# Search over strain along [010] under uniaxial stress for a target minimum direct gap of Mg2Zn3CdO6 (Cm)

The aim was to find the strain along [010] under uniaxial stress at which the minimum direct gap of Mg2Zn3CdO6 (Cm) reached 1.08 eV, within 0.01 eV. Each run was a PBEsol calculation in Quantum ESPRESSO 7.5. No runs were possible at settings other than -3, -1.5, 0, +1.5 and +3 %.

The search began at 0 %, which gave 1.15 eV. The result lay above the target, and a second point was needed to find the direction. At +3 % the value was 1.21 eV. From the last two runs, a linear estimate placed the target near -3.5 %. The closest setting that could be used was -3 %, where the value was 1.08 eV. That value was close enough to 1.08 eV, and the search stopped there, having taken three runs.